### Finding the thickness of a film with (11-20) faces that gives AlGaO3 (R3m) the mean nearest-neighbour distance I want

The question is at which thickness of a film with (11-20) faces the mean nearest-neighbour distance of AlGaO3 (R3m) reaches 1.851 Å, within 0.001 Å, and MACE-MPA-0 calculations in MACE are used to find it. Only 6.2, 7.7, 9.2 and 10.8 Å are available as settings for the runs.

At 10.8 Å, the first result is 1.863 Å. The first run used the setting at the very end of the range, and its result was too high, so the search continued with the settings on the only side left, beginning with 9.2 Å. It gave 1.857 Å. The direction was right, but the step was too small. Going further, to 7.7 Å, yields 1.851 Å. This is close enough to the target of 1.851 Å, and the search ends after three runs.